### Steering ZnFeCoSi (F-43m) towards a target maximum atomic spin moment through the pressure

We set out to find which pressure gives ZnFeCoSi (F-43m) a maximum atomic spin moment of 2.339 μB, within 0.007 μB, by calculating with PBE in FLEUR. Only certain settings are open to the calculations here, namely 0, 3, 6 and 9 GPa.

At 0 GPa, the starting point, the result is 2.485 μB. The search began at an extreme setting, and the result came out too high. That leaves settings on one side only. Trying 6 GPa next gives 2.384 μB.

On a straight line through the last two points, the target falls at about 8.7 GPa. The closest setting we can use is 9 GPa, and it yields 2.335 μB. Close enough to the target of 2.339 μB, that result ends the search.